Which of 12 crystals that contain titanium has a density of 4.983 g/cm³, within 0.200 g/cm³? To answer this, we run PET-MAD-S 1.6 calculations in UPET 0.3.1, one candidate at a time.

The table below lists the known mean atomic mass of each candidate.

```
candidate	structure	mean atomic mass (u)
Ti2Ni	Fd-3m	51
Ti2SeS	Imm2	52
Ti2NbGe6	C222	69
Ti2NbVSi4	Pmmm	44
Ti3AlSi	Pm-3m	40
SrTiO3	Imma	37
TiTlCuN2	P-4m2	69
TiWPC	P-6m2	69
Ti4C3	R-3m	33
Sr2Ti3PbO9	P4/mmm	45
BaTiO3	R3m	47
HfTiSnPbO6	F-43m	65
```

Among crystals that contain titanium, a higher mean atomic mass mostly goes with a higher density, according to earlier results. This guides which candidate I pick next.

For the first candidate, Ti3AlSi, we obtain 3.415 g/cm³. Since the last value is too low, the next candidate is Ti2SeS, with a higher mean atomic mass of 52 u. We obtain 5.364 g/cm³. Drawing a straight line through the last two points, we find the target at a mean atomic mass of roughly 50 u. We choose Ti2Ni, whose mean atomic mass of 51 u lies closest, and obtain 5.771 g/cm³. With Ti2Ni, the result moves the wrong way, contrary to the rule of thumb. This shows that more than the mean atomic mass matters, so we keep searching. Because the result is too high, we move to a lower mean atomic mass and choose Sr2Ti3PbO9 (45 u). Its result is 6.189 g/cm³. The result for Sr2Ti3PbO9 moves away from the target, against the rule of thumb, so the mean atomic mass is not all that counts. We continue the search. To bring the result down, we look for a crystal with a lower mean atomic mass. Ti2NbVSi4, at 44 u, gives 5.096 g/cm³. This matches 4.983 g/cm³ within the tolerance, so the search ends here after five runs.